# ZrHf3O8 (I-42m): biaxial strain in the (001) plane required for a given minimum direct gap

For ZrHf3O8 (I-42m), the minimum direct gap is to be brought to 5.31 eV, within 0.01 eV, by choice of biaxial strain in the (001) plane. Each run is a calculation with LAK in VASP. The crystal structures had been relaxed with r2SCAN beforehand. The calculations are restricted to the settings -2, -1, 0, +1 and +2 %.

A first calculation at +1 % returns 5.10 eV.

The value is too low, and the direction is not yet known. A second run at -1 % gives 5.31 eV. The deviation from the target 5.31 eV is within the tolerance. The search ends here.